Calculations with PET-MAD-S 1.6 in UPET 0.3.1 are carried out on 10 crystals that contain tantalum, one at a time, to find one with a bulk modulus of 146.45 GPa, within 4.00 GPa.

The volume per atom of each candidate is known from earlier calculations and is listed below.

```
candidate  structure  volume per atom (Å³)
HfTa2C3         Cmmm                  11.5
TaNb5N6           Cm                  10.9
Ta3VS10          P-4                  23.0
TaSi7C8          R3m                  10.8
TaSiC2        P6_3mc                  12.3
Ta2Nb2WC5       R-3m                  11.0
HfTa2CN2        P3m1                  11.2
Ta6AlSiB4       C2/m                  13.8
TaVC2            P-6                  10.9
TaVW2           Pmmm                  15.8
```

Among crystals that contain tantalum, a larger volume per atom has mostly been found together with a lower bulk modulus in earlier results, and the search is directed accordingly.

The first calculation is carried out for Ta2Nb2WC5 and yields a bulk modulus of 254.78 GPa. As the result is too high, a candidate with a larger volume per atom is taken next. For TaVW2 (15.8 Å³), the calculation gives 197.53 GPa. This is too high, so a crystal with a larger volume per atom is chosen next: Ta3VS10, with a volume per atom of 23.0 Å³. It gives 31.31 GPa. After three runs, the workflow stops with no result in the required range. The selection rule, applied to the values computed so far, indicates a volume per atom between 15.8 Å³ and 23.0 Å³ for the wanted crystal. None of the candidates not yet computed lies in this range. The value closest to it is 197.53 GPa, obtained for TaVW2.